## The density of ZrSnSe2S2 (Pm) as a function of biaxial strain in the (100) plane

In this example, runs with PBE+D3(BJ) in GPAW are made at different settings of biaxial strain in the (100) plane until the density of ZrSnSe2S2 (Pm) lies within 0.003 g/cm³ of 4.933 g/cm³. Only the settings 0, +1.2, +2.4 and +3.6 % can be computed.

Starting at +1.2 %, the calculation gives 4.940 g/cm³. Result so far: too high. Physical basis for the next step: stretching a crystal usually lowers its density. Next setting: +3.6 %, giving 4.859 g/cm³. Since the target falls between the values at +1.2 % and +3.6 %, the next run is at +2.4 %. It gives 4.927 g/cm³. No setting meets the target. The target of 4.933 g/cm³ lies between the results for +1.2 % and +2.4 %, which are neighbouring settings, but neither result is within the tolerance. The closest is +2.4 %, with 4.927 g/cm³. A straight line between the two results reaches 4.933 g/cm³ at about +1.8 %.